Target: a minimum direct gap of 3.35 eV for AlP (zinc blende), within 0.02 eV. Variable: biaxial strain in the (001) plane. Method: PBE+D3 in VASP 6.6.1. Structures: relaxed with PBEsol prior to these calculations. The available settings are limited to -2, -1, 0, +1 and +2 %.

At 0 % the result is 3.26 eV. Too low. With one run the direction is unknown, so a second run is made at −2 %: 3.36 eV. The target was 3.35 eV. This result is within tolerance, and the search stops here. Interpolating between the runs gives about −1.80 % for exactly 3.35 eV.